The aim is to find, among 11 crystals of two elements, one whose transverse speed of sound comes to 3.11 km/s, within 0.10 km/s. I ran WC in Quantum ESPRESSO 7.5 for one candidate at a time. The table below lists the volume per atom of each candidate, taken from earlier calculations.

```
candidate    structure  volume per atom (Å³)
CoSi2         fluorite                12.560
TaC          rock salt                11.009
PbSe         rock salt                28.399
LaMg         CsCl type                29.951
GaN          rock salt                 9.470
ZnIn2         fluorite                22.990
YSb          rock salt                28.656
SiO2            P3_121                12.876
ZnSe       zinc blende                22.342
Au2O             Pn-3m                17.219
TiPd3       Cu3Au type                14.573
```

Among crystals of two elements, the earlier calculations mostly pair a larger volume per atom with a lower transverse speed of sound. I applied this rule only to crystals of two elements when choosing the next candidate. I calculated YSb first. The result was 2.50 km/s. That is too low, so I moved to a crystal with a smaller volume per atom: ZnIn2, at 22.990 Å³. It gave 1.37 km/s. The result for ZnIn2 moved away from the target, against the rule of thumb, so the volume per atom is not all that counts here. I carried on with the search regardless. To bring the value up, I turned to a crystal with a smaller volume per atom. That was SiO2, at 12.876 Å³, which gave 3.87 km/s. Following a straight line through the last two results leads to a volume per atom of about 15.951 Å³. I ran Au2O, the nearest remaining candidate at 17.219 Å³, and obtained 0.42 km/s. From a linear estimate through the last two results, the target lies near a volume per atom of 13.833 Å³. The closest remaining candidate is TiPd3, at 14.573 Å³. It gave 3.10 km/s. The value is close enough to 3.11 km/s, so this crystal is the one I wanted, found after five runs.